The question here is at which biaxial strain in the (010) plane the density of ScInCu2O4 (C2/m) reaches 5.282 g/cm³, within 0.009 g/cm³. I answer it with calculations using r2SCAN in VASP 6.6.1. The setup allows runs at 0, +1, +2 and +3 %, with no settings in between or beyond these.

The first run, at 0 %, gives 5.464 g/cm³. So far the result is too high. It is known that stretching a crystal usually lowers its density. That points to +2 % as the next setting, and it gives 5.340 g/cm³. The straight line through the two latest points crosses the target at roughly +2.9 %. At +3 %, the nearest setting, the value is 5.276 g/cm³. With this result inside the tolerance, the search is complete after three runs.

For reference, here are all of these runs in the order they were carried out.

| strain (%) | density (g/cm³) |
|---|---|
| 0 | 5.464 |
| 2 | 5.340 |
| 3 | 5.276 |